Search over strain along [001] under uniaxial stress for the volume per atom of Ba3Sn2 (P4_32_12)

Sought: the strain along [001] under uniaxial stress that gives Ba3Sn2 (P4_32_12) a volume per atom of 39.77 Å³ ± 0.02 Å³. Method: PET-MAD-S 1.6. Program: UPET 0.3.1. Calculations are available only at -1, -0.5, 0, +0.5 and +1 %.

Run 1: 0 %, result 39.63 Å³. It is known that stretching a crystal usually gives it more volume. As the value so far is too low, the search continued with +1 %. The result was 39.81 Å³. The target lies between the results at 0 % and +1 %, so the next run is at +0.5 %, between the two. It gives 39.72 Å³. Between the adjacent settings +0.5 % and +1 % the result passes the target 39.77 Å³, but neither value is within the tolerance. The nearest result belongs to +1 % and is 39.81 Å³. Interpolating linearly, the target would be reached at about +0.78 %.